Using PET-OMat-S in UPET, I calculate the mean nearest-neighbour distance of one candidate at a time until one of 12 crystals that contain arsenic reaches 2.660 Å, within 0.020 Å.

I do not need to calculate the mean atomic mass. It is known for all candidates and listed here.

```
candidate           mean atomic mass (u)
Al3AsP2 (Cc)                        36.3
Li6AsN (P-6m2)                      16.3
Ga2AsP (I-42d)                      61.3
Si3As4 (I-43d)                      54.8
AlGaSbAs (R3m)                      73.3
Al5AsP4 (I-4)                       33.4
BaCu2As2 (I4/mmm)                   82.9
LaFe2AsN (Cmcm)                     67.9
Ga5As2P3 (C2)                       59.1
KMnIrAs2 (I-4m2)                    87.2
AlAs (zinc blende)                  51.0
Ga2In2AsP3 (Cm)                     67.1
```

Earlier results for crystals that contain arsenic show that those with a higher mean atomic mass mostly have a larger mean nearest-neighbour distance. I use this to guide my choice. My first calculation is for AlGaSbAs, and it gives 2.541 Å. Too low, so the next candidate should have a higher mean atomic mass. I pick KMnIrAs2, with 87.2 u, which gives 2.653 Å. This crystal meets the requirement, so no further candidates need to be checked.